The task was to find, among 12 crystals of three elements, one whose mean nearest-neighbour distance was 2.699 Å within 0.040 Å. Candidates were calculated one at a time with PBEsol in VASP.

For guidance, the mean atomic mass was already available for every candidate, as listed.

```
candidate  structure  mean atomic mass (u)
K2BaS2         P-3m1                 55.93
AlGa2N3         P3m1                 34.74
BeCuN         P2_1/c                 28.86
Mg3PN          Pm-3m                 23.58
GaIn3P4          R3m                 67.26
Tl2SnF6        Fm-3m                 71.27
YInN2           Cmmm                 57.94
Hf3SnO8         P3m1                 65.18
MnAu2Sn      Heusler                141.90
Zr4WSi5         R-3m                 68.92
Si2CN4        P2_1/m                 17.74
MgHfSi      P6_3/mmc                 76.96
```

Among crystals of three elements, earlier results had shown that the mean nearest-neighbour distance was mostly larger where the mean atomic mass was higher. We used this to pick candidates. The mean nearest-neighbour distance of Tl2SnF6, the first candidate, was 2.225 Å. The result was below the target, so MgHfSi came next, at a higher mean atomic mass of 76.96 u. It gave 2.703 Å. It met the target of 2.699 Å, so no further crystals were examined.